**Which of the crystals that contain chlorine has the density we want**

I used PBEsol+D3 in GPAW 26.7.0 to find which of 12 crystals that contain chlorine reaches a density of 3.021 g/cm³. The tolerance was 0.080 g/cm³, and each run covered one candidate.

The candidates and their known mean atomic mass:

| candidate | structure | mean atomic mass (u) |
|---|---|---|
| CsCdCl3 | cubic perovskite | 70.33 |
| CuSbCl4 | P2/m | 54.52 |
| RbClF2 | R-3m | 39.73 |
| NaClF2 | R-3m | 24.11 |
| AlGaCl6 | C2 | 38.68 |
| AgCl | rock salt | 71.66 |
| CsSrCl3 | cubic perovskite | 65.38 |
| KClF2 | R-3m | 28.14 |
| BaClF | P4/nmm | 63.93 |
| LiS2ClO2 | Imm2 | 23.08 |
| Be2Br3Cl | Cm | 48.86 |
| CsKICl | P4/mmm | 83.59 |

Earlier results tell us something about crystals that contain chlorine. When the mean atomic mass is higher, the density is mostly higher too. I relied on that.

The search began with RbClF2. That gives 3.493 g/cm³. The value is too high. Next came KClF2, with a lower mean atomic mass of 28.14 u. That gives 2.722 g/cm³. Joining the last two results with a straight line, the target falls at a mean atomic mass of about 32.63 u. Of the remaining crystals, AlGaCl6 is closest, at 38.68 u. It gives 2.969 g/cm³. That settles it, after three runs in total.